Which of 13 crystals of space group Pm-3m has a volume per atom of 18.3 Å³, within 1.0 Å³? We calculated the volume per atom with PBE in VASP, one candidate at a time. For all candidates, the mean atomic mass is known in advance, as listed below.

```
candidate  mean atomic mass (u)
Zr4H                         73
SiAs4                        66
Sr3HfNb                     107
B3C2                         11
Ge3BiN                       88
Ba3Mg2                       92
ZrAl3N4                      29
Al4Co                        33
ZnCd3O                       84
Be3S5                        23
YSb3As4                      94
SnP4                         49
La3N2                        89
```

Among crystals of space group Pm-3m, a higher mean atomic mass has mostly been found together with a larger volume per atom in earlier results, and the selection of candidates was guided accordingly.

1. The first candidate, B3C2, gives a volume per atom of 7.0 Å³.
2. As the result falls short of the target, we turned to a crystal with a higher mean atomic mass, namely ZrAl3N4 (29 u), which yields 9.9 Å³.
3. Fitting a straight line to the last two points, the target corresponds to a mean atomic mass near 81 u. ZnCd3O, at 84 u, is the nearest candidate left and yields 19.9 Å³.
4. Linear estimation from the two most recent results points to a mean atomic mass of about 75 u. Among the remaining crystals, Zr4H, with 73 u, is closest and gave 18.8 Å³.

This crystal thus satisfies the target of 18.3 Å³ within the tolerance and is the one sought.